# Exercise: matching a change in volume per atom within a set of point defects in crystals that contain nitrogen

The task is to find, among 10 point defects in crystals that contain nitrogen, a crystal whose change in volume per atom is 2.54 % within 0.10 %. Each candidate is computed in turn with PET-OMat-S in UPET 0.3.1.

Before starting, we collect the distance to the site's neighbours of each candidate from earlier calculations in a table.

```json
[
  {"candidate": "ScIn3N4", "crystal structure": "Pm-3m", "defect": "25% C", "mean distance to neighbours (Å)": 2.35},
  {"candidate": "TaWMoN3", "crystal structure": "P3m1", "defect": "C-doped, cell of 24 atoms", "mean distance to neighbours (Å)": 2.19},
  {"candidate": "Sc2InN3", "crystal structure": "P3m1", "defect": "16.7% O", "mean distance to neighbours (Å)": 2.15},
  {"candidate": "Nb2W2CN3", "crystal structure": "Pm", "defect": "Mn-doped, cell of 24 atoms", "mean distance to neighbours (Å)": 2.25},
  {"candidate": "Al3AsN2", "crystal structure": "I-4m2", "defect": "20% Se, −0.75% biaxial strain in the (001) plane", "mean distance to neighbours (Å)": 2.41},
  {"candidate": "Ta3Nb3CN5", "crystal structure": "P4mm", "defect": "5% Se", "mean distance to neighbours (Å)": 2.59},
  {"candidate": "InAuGe2N4", "crystal structure": "I-4", "defect": "Zn-doped, cell of 32 atoms", "mean distance to neighbours (Å)": 2.16},
  {"candidate": "MoN", "crystal structure": "P6_3/mmc", "defect": "K-doped, cell of 32 atoms", "mean distance to neighbours (Å)": 2.37},
  {"candidate": "Zr4C3N", "crystal structure": "R-3m", "defect": "16.7% B", "mean distance to neighbours (Å)": 2.42},
  {"candidate": "Sc4InN5", "crystal structure": "R-3m", "defect": "8.33% Hf", "mean distance to neighbours (Å)": 2.24}
]
```

Among point defects in crystals that contain nitrogen, earlier results show that the change in volume per atom is mostly larger where the distance to the site's neighbours is larger. This rule guides the search.

The first candidate is Mn-doped Nb2W2CN3, whose change in volume per atom comes out as -0.93 %. Too low, then. Next is Ta3Nb3CN5 with 5% Se, whose distance to the site's neighbours of 2.59 Å is larger, and it yields 4.14 %. To bring the result down, the search picks a crystal with a smaller distance to the site's neighbours: Al3AsN2 with 20% Se (2.41 Å). It gives -0.47 %. As the value falls short of the target, the next candidate should have a larger distance to the site's neighbours. This is Zr4C3N with 16.7% B, at 2.42 Å, which gives 1.37 %. Here the search ends without a result. By the rule that guided it and the outcome of the four runs, the wanted distance to the site's neighbours lies between 2.42 Å and 2.59 Å. Since none of the untried candidates falls in that interval, there is nothing left to compute. The closest value obtained was 1.37 %, for Zr4C3N with 16.7% B.